This section determines the biaxial strain in the (0001) plane at which the mean nearest-neighbour distance of GaIn2As3 (P6_3mc) reaches 2.588 Å, within 0.001 Å. The question is answered by calculations with PBE in VASP. Calculations can be performed only at the following settings: -1, -0.5, 0, +0.5 and +1 %.

The search begins at −1 %, where the result is 2.575 Å.
The result so far is too low. The relation that stretching a crystal usually moves its atoms apart determines the side on which the search continues, and the calculation at −0.5 % yields 2.580 Å.
A straight line through the last two runs reaches the target at about +0.30 %. The nearest available setting is +0.5 %, which gives 2.592 Å.
Drawing a straight line through the two most recent runs gives an estimate of about +0.17 %. Of the available settings, 0 % lies nearest, and the run there gives 2.586 Å.
No available setting reproduces the target of 2.588 Å within the tolerance. It lies between the results for the neighbouring settings 0 % and +0.5 %, of which 0 % comes closer, giving 2.586 Å. A straight line through the two results reaches the target at approximately +0.17 %.